A crystal with the wanted effective electron mass among crystals that contain zirconium

I looked for an effective electron mass of 0.153 mₑ, within 0.030 mₑ, among 11 crystals that contain zirconium. Each candidate was calculated in turn, using LDA in Quantum ESPRESSO.

Earlier calculations give the band gap for each candidate:

```
candidate              band gap (eV)
ZrHfO4 (Pmmn)                    4.2
ZrSiSe4 (I4_1/amd)               0.7
ZrPdGe (half-Heusler)            0.7
ZrPCl (P-4m2)                    0.3
ZrGe2SnO6 (P4/mmm)               1.6
ZrTiC2 (P6_3mc)                  0.4
ZrSiN2O (Cm)                     2.7
Zr2GeO6 (Immm)                   0.8
Zr2TeSO2 (P2_1)                  1.4
Zr3HfO8 (P4/mmm)                 3.4
ZrGeO4 (P-4m2)                   1.2
```

For crystals that contain zirconium, earlier results show a clear trend. A larger band gap usually means a larger effective electron mass. So I picked candidates with that in mind.

The first run was for ZrSiN2O. It gave an effective electron mass of 1.046 mₑ. That is too high, so I picked a crystal with a smaller band gap: ZrPCl, at 0.3 eV. It gave 0.173 mₑ. That matches 0.153 mₑ within the tolerance. This is the one. It took two runs.